The task is to find the pressure for which the lattice parameter a of HC4NCl (P-1) equals 5.3939 Å, allowing 0.0200 Å. Runs are done with r2SCAN+D3(BJ)-ATM in the unnamed plane-wave code. Only 0, 2, 4 and 6 GPa can be run, and nothing else is available.

Began at 0 GPa and got 5.7825 Å. 2 GPa next, because the value is too high and pressure usually shortens the lattice parameters. Result: 5.5891 Å. Drawing a straight line through the last two points puts the target near 4.0 GPa. The closest setting on offer is 4 GPa. Result: 5.4694 Å. From a linear estimate the target lies at about 5.3 GPa. The run at 6 GPa, as near as is available, gives 5.3817 Å. That meets the target of 5.3939 Å within tolerance. No further runs needed.